**The volume per atom of BP (zinc blende) as a function of strain along [111] under uniaxial stress**

At what strain along [111] under uniaxial stress is the volume per atom of BP (zinc blende) equal to 11.58 Å³, within 0.01 Å³? We settle this with PET-OMAD-S calculations in UPET. In this set of calculations, runs are possible at -1, -0.5, 0, +0.5 and +1 % and nowhere in between.

A first run at 0 % comes out at 11.54 Å³.

We are too low at the moment. Recall that stretching a crystal usually gives it more volume. Following that, we try +1 % next, which gives 11.62 Å³.

A linear estimate from the last two points puts the target near +0.50 %, so we run at +0.5 %, the closest setting, and get 11.58 Å³.

That meets the target, so we stop after three runs.